### Finding a crystal with a wanted mean nearest-neighbour distance among crystals that contain oxygen

Using PBEsol in SIESTA, I calculated the mean nearest-neighbour distance for one candidate at a time, to find which of 12 crystals that contain oxygen reaches 1.92 Å within 0.02 Å. For all candidates the mean atomic mass was already available, as follows:

| candidate | structure | mean atomic mass (u) |
|---|---|---|
| NbAg2AuO4 | P-6m2 | 71.20 |
| TaNbIn2O8 | P2 | 52.62 |
| MgScNO | P4/mmm | 24.82 |
| Sr3Cr2Br2O5 | I4/mmm | 50.55 |
| RbSrLaMoO6 | F-43m | 50.39 |
| ZrSi3O8 | P2/m | 25.29 |
| Lu2Ge2O5 | P-3m1 | 63.91 |
| ZnAl2SiO6 | P4/mmm | 24.34 |
| RuAsO3 | R3m | 44.80 |
| MnCO3 | R-3c | 22.99 |
| MgSi2GeO7 | C2 | 24.10 |
| SrLaCuO4 | Cmcm | 50.58 |

To choose the next candidate, I relied on earlier results for crystals that contain oxygen: those with a higher mean atomic mass mostly show a larger mean nearest-neighbour distance.

1. Starting with ZrSi3O8, I obtained a mean nearest-neighbour distance of 1.82 Å.
2. As the value was too low, I moved to RuAsO3, whose mean atomic mass of 44.80 u is higher. It gave 1.93 Å.

This is the crystal sought. The search took two runs in total.